I sought the share of Ni replaced by Cu at which the lattice parameter a of NiB (Cmcm) comes to 3.023 Å with a tolerance of 0.004 Å, running PBE calculations in VASP 6.6.1 at several settings. Calculations are available only at the following settings: 0, 8.33, 12.5 and 25 %.

The run at 12.5 %, with which I began, gives 2.975 Å. This is too low. Since one run does not tell me in which direction to move, I made a second run at 25 %, which gives 3.022 Å. The result falls within the tolerance, and two runs were enough to reach it.